A target ionisation energy among films with (10-10) faces

Among 10 films with (10-10) faces, we look for one with an ionisation energy of 5.681 eV ± 0.090 eV. Candidates are calculated one by one with PBEsol in VASP. Relaxation of the structures was done first, with PBE.

Earlier calculations give the band gap of each candidate:

\begin{tabular}{lrrr}
\hline
candidate & crystal structure & film & band gap (eV) \\
\hline
Sc2GaN3(10-10) & P-3m1 & 5.5 Å & 1.97 \\
NaS(10-10) & P-62m & 4.4 Å & 1.04 \\
MgS(10-10) & P6\_3mc & 10.5 Å & 0.27 \\
Zn3CdO4(10-10) & – & 11 Å, Cd at the surface & 0.39 \\
AlN(10-10) & wurtzite & 10.8 Å & 2.60 \\
SiC(10-10) & wurtzite & 13.4 Å, H-capped & 2.48 \\
Na3ICl2(10-10) & P-3m1 & 11.0 Å & 3.14 \\
Cs2BrCl(10-10) & R-3m & 7.4 Å & 3.70 \\
NaSrP(10-10) & P-62m & 6.7 Å & 0.37 \\
BN(10-10) & wurtzite & 19.9 Å & 3.72 \\
\hline
\end{tabular}

Guide: among films with (10-10) faces, earlier results link a larger band gap with a higher ionisation energy in most cases.

For SiC(10-10), the first candidate, the ionisation energy is 4.901 eV.

Since the value is too low, the next candidate has a larger band gap: BN(10-10), with 3.72 eV. Result: 6.441 eV.

A linear estimate puts the target at a band gap of about 3.11 eV. Na3ICl2(10-10), at 3.14 eV, is the nearest remaining candidate and gives 5.736 eV.

The search is over: this is the crystal sought. Total: three runs.